# Search over shear strain between [001] and [110] for a set band gap of CdS (zinc blende)

The question is which shear strain between [001] and [110] brings the band gap of CdS (zinc blende) to 0.907 eV, within 0.008 eV. Calculations with PBEsol in VASP 6.6.1 answer it. The available settings are 0, +2.25, +4.5 and +6.75 %. No others can be run.

The search starts at 0 %. The result is 1.008 eV. The first setting lay at the edge of the range. The resulting value was too high. The search could only continue in one direction. It continued with +4.5 %. The value there is 0.911 eV. This is within the tolerance. The search ends.